## Search for a wanted maximum zone-centre phonon frequency without LO shift among crystals of space group P3m1

Out of 9 crystals of space group P3m1, one with a maximum zone-centre phonon frequency without LO shift of 719.9 cm⁻¹ is wanted, within 20.0 cm⁻¹. The maximum zone-centre phonon frequency without LO shift of each candidate is calculated separately, with SevenNet-l3i5 in SevenNet. Earlier calculations give the volume per atom of each candidate, as listed below.

```
candidate    volume per atom (Å³)
MgZn2CdO4                    13.4
HfMoN                        13.5
Zn2CdHg3O6                   16.1
Al2Sb4As3P3                  29.9
RuMoCN                       10.6
CoNiSbAs                     15.9
Si2Sn3C3                     16.8
Zn4SiGeO8                    11.4
Zn5SnTe6                     31.6
```

The selection is guided by a trend seen in earlier results for crystals of space group P3m1: a larger volume per atom mostly comes with a lower maximum zone-centre phonon frequency without LO shift. We start with Zn2CdHg3O6, which gives 511.4 cm⁻¹. The result is below the target. We therefore move to a crystal with a smaller volume per atom, namely RuMoCN (10.6 Å³), which gives 724.3 cm⁻¹. This crystal meets the requirement, and the search ends here.